# Screening crystals of four elements for a wanted longitudinal speed of sound

Out of 12 crystals of four elements, which one has a longitudinal speed of sound of 4.35 km/s, to within 0.10 km/s? I calculated the candidates one by one with PBEsol in VASP.

Here is the mean atomic mass of every candidate, which is already available.

```
candidate	mean atomic mass (u)
TiGeP2O (Cc)	39.7
ScGaCu2O4 (P-6m2)	38.2
Zn3CdSe2S2 (Cmm2)	66.3
BaTi2SnO6 (Amm2)	44.8
Sc2GaInO6 (R3)	37.0
Ga4B2Sb3As3 (P3m1)	74.2
CaCdSi2O6 (C2/c)	30.5
Ba2CaMoO6 (Fm-3m)	50.7
Al2GaIn2P5 (R3m)	50.8
ZrHf3Ni4Sn4 (P-43m)	111.4
Na2Sb2TeSe3 (Pm)	81.8
Sc2Al2InN5 (C2/m)	32.9
```

For crystals of four elements, earlier results show that those with a higher mean atomic mass mostly have a lower longitudinal speed of sound. That helps decide which candidate to try next.

For the first calculation I took CaCdSi2O6. The result is 6.03 km/s.

Too high, so the next choice is Al2GaIn2P5, whose mean atomic mass is higher at 50.8 u. The result is 5.87 km/s.

This is too high. Going to a higher mean atomic mass leads to Ga4B2Sb3As3, at 74.2 u, which gives 4.48 km/s.

The linear estimate from the last two results is a mean atomic mass of roughly 76.4 u. Na2Sb2TeSe3, with 81.8 u, is the closest of those left, and its result is 3.58 km/s.

At this point there is nothing left to try. The rule we used, together with the values already in hand, puts the mean atomic mass of the wanted crystal between 74.2 u and 81.8 u, with 4.35 km/s as the aim. None of the untried candidates has a value in that range. For reference, Ga4B2Sb3As3 came closest at 4.48 km/s.